Here the question is which of 15 crystals of space group Fm-3m has a band gap of 5.04 eV, within 0.20 eV. To answer it, I calculate the band gap with PBEsol in the unnamed plane-wave code, one crystal at a time. I start from the shortest interatomic distance of each candidate, known from earlier calculations:

```
candidate	shortest distance (Å)
MoTe2	2.84
Mg2FeH6	1.55
Li3Bi	2.88
Sr2NiMoO6	1.91
Al2Pt	2.55
Zn6Mo	2.68
Cs2NaBiF6	2.26
CoSi2	2.30
Rb2TlRhF6	1.98
WGe2	2.62
Rb3P	3.56
Ca2FeH6	1.59
Be2Si	2.28
Rb3YF6	2.15
HfMnF6	2.00
```

I choose the next candidate using a trend from earlier results: in crystals of space group Fm-3m, a larger shortest interatomic distance mostly comes with a smaller band gap.

1. For Rb3YF6, the first crystal I calculate, the result is 5.83 eV.
2. That is too high, so I turn to a crystal with a larger shortest interatomic distance: CoSi2, whose shortest interatomic distance is 2.30 Å. It gives 0.00 eV.
3. From the last two results, a straight line suggests a shortest interatomic distance near 2.17 Å. I take Cs2NaBiF6, the nearest of those left at 2.26 Å, and obtain 4.97 eV.

With this crystal I have found the one with 5.04 eV, after three runs in all.